The volume per atom of Li2S (antifluorite) should come to 17.43 Å³, within 0.40 Å³. I search over the share of Li replaced by Na, with PBEsol in VASP. The available settings are 0, 25, 50, 87.5 and 100 %, and nothing in between.

I start at 87.5 %. It gives 22.05 Å³.

The value is too high, and one run gives no direction. Second run at 25 %: 17.47 Å³.

That meets the target of 17.43 Å³, and I end the search.